Among 12 crystals of 5 elements, we look for one with a band gap of 4.8 eV within 0.2 eV, calculating the band gap with r2SCAN in VASP 6.6.1 for one candidate at a time. The following table shows the mean nearest-neighbour distance of each candidate, taken from earlier calculations.

```
candidate	structure	mean nearest-neighbour distance (Å)
MgZnCd2Hg2Te6	C2	2.761
BaNaHfBiO6	F-43m	2.233
AlGaTeSeS	Cc	2.376
AlGa3InAs3P2	Cm	2.413
CsKPbH6O6	R3	1.311
YSc2AlSi4O14	C2	1.704
K2BaMgP2O8	P-3m1	1.827
Ti2TaNbV2N6	C2	2.086
YSc2AlInN5	Imm2	2.203
BaSrCaWO6	I-4	2.117
AlGaIn2As2P2	Fmm2	2.455
GeSnSb2Te2Se3	Cm	2.689
```

Earlier results establish a rule that holds for crystals of 5 elements: as the mean nearest-neighbour distance rises, the band gap mostly falls. This rule steers the search.

The search starts at MgZnCd2Hg2Te6, whose band gap is 0.8 eV. This is too low, so we turn to a crystal with a smaller mean nearest-neighbour distance: YSc2AlSi4O14, with 1.704 Å, which gives 4.7 eV. With this value within the tolerance, the search has found its crystal after two runs.